### How to pick, from point defects in crystals that contain magnesium, a crystal with a given maximum gap near the Fermi level

Suppose we need a crystal with a maximum gap near the Fermi level of 3.830 eV, within 0.100 eV, and we have 13 point defects in crystals that contain magnesium to choose from. The maximum gap near the Fermi level is calculated with PBE in VASP, one candidate at a time.

Before we start, it helps to look at what earlier calculations tell us. The following table gives the distance to the site's neighbours for each candidate.

| candidate | crystal structure | defect | mean distance to neighbours (Å) |
|---|---|---|---|
| MgZn2CdO4 | Pm | In-doped, cell of 32 atoms | 2.1315 |
| Mg4SiGeO8 | Ima2 | Na-doped, cell of 28 atoms | 2.2220 |
| MgTe | wurtzite | In-doped, cell of 36 atoms | 3.0075 |
| Mg3Zn2CdO6 | P3m1 | Bi-doped, cell of 36 atoms | 2.3015 |
| Mg4GeSnO8 | P3m1 | Zn-doped, cell of 28 atoms | 2.2591 |
| MgSiN2 | Pna2_1 | 12.5% B | 1.6187 |
| MgCdO2 | P3m1 | Ga-doped, cell of 36 atoms | 1.9293 |
| Mg2Al3GaO8 | C2/m | Zn-doped, cell of 28 atoms | 2.0897 |
| MgZnSe2 | P-4m2 | 25% Fe | 2.4819 |
| Mg8SiGe3 | Pm-3m | Ca-doped, cell of 24 atoms | 2.8531 |
| MgZnF4 | Cmmm | Al-doped, cell of 24 atoms | 1.8649 |
| MgZnH4O4 | – | Cu-doped, sheet, cell of 40 atoms | 2.1502 |
| Mg2Zr3O8 | P6_3mc | La-doped, cell of 26 atoms | 2.3842 |

A helpful pattern comes from earlier results for point defects in crystals that contain magnesium: when the distance to the site's neighbours is larger, the maximum gap near the Fermi level is mostly smaller. We use this to decide where to look.

To get started, we calculate Bi-doped Mg3Zn2CdO6 and obtain 0.454 eV.

To bring the value up toward the target, we pick a crystal with a smaller distance to the site's neighbours, namely MgSiN2 with 12.5% B with 1.6187 Å. It yields 3.770 eV.

This crystal therefore meets the target of 3.830 eV within the tolerance, and the search stops after two runs.